This search looks for the thickness of a film with (11-20) faces that gives Si3C (R3m) a mean nearest-neighbour distance of 1.9981 Å, within 0.0009 Å. All runs use WC in SIESTA. The available settings are 4.9, 6.6, 8.2 and 9.9 Å. No others can be run.

First setting 8.2 Å. The value comes out as 2.0122 Å.

The value lies above the target. A second run at 4.9 Å should show the direction. It gives 1.9977 Å. The value is within the tolerance. The target was 1.9981 Å. Runs made: two runs.